The search covers 14 films with (100) faces, with a target minimum direct gap of 4.9 eV and a tolerance of 0.1 eV. Calculations are made with r2SCAN in the unnamed plane-wave code, one candidate at a time. From previous calculations, the mean nearest-neighbour distance is available for each candidate. These values are given below.

| candidate | crystal structure | film | mean nearest-neighbour distance (Å) |
|---|---|---|---|
| BaSrCa2Sb2O(100) | I4mm | 4.8 Å | 2.712 |
| Ga3As2P(100) | Imm2 | 5.9 Å | 2.378 |
| MgZn2Te3(100) | Imm2 | 10.9 Å | 2.638 |
| SrCu2SiS4(100) | I-42m | 12.3 Å | 2.281 |
| ZrO2(100) | P4_2/nmc | 9.0 Å | 2.058 |
| GaAlN2(100) | P-4m2 | 11.0 Å | 1.876 |
| KLaTiO4(100) | P4/nmm | 9.5 Å | 2.105 |
| Y4ScAs5(100) | I4/m | 9.0 Å | 2.759 |
| SrBiClO2(100) | Cmcm | 8.5 Å | 2.390 |
| CsCSN(100) | Pnma | 4.1 Å | 1.768 |
| Ba2Cu2O3(100) | C2/m | 6.5 Å | 1.972 |
| Sc5AlN6(100) | C2/m | 6.6 Å | 2.132 |
| ZrGeO4(100) | C2/m | 11.2 Å | 1.853 |
| Ba2SnPbO6(100) | – | 9 Å, O at the surface | 2.154 |

For films with (100) faces, earlier calculations indicate that the minimum direct gap is mostly smaller where the mean nearest-neighbour distance is larger. Candidates are selected with this in mind.

A minimum direct gap of 1.8 eV is obtained for SrCu2SiS4(100), the first candidate.

Too low. A smaller mean nearest-neighbour distance is chosen next, that of CsCSN(100) (1.768 Å), which yields 4.9 eV.

This matches 4.9 eV within the tolerance, so the search is concluded with this crystal.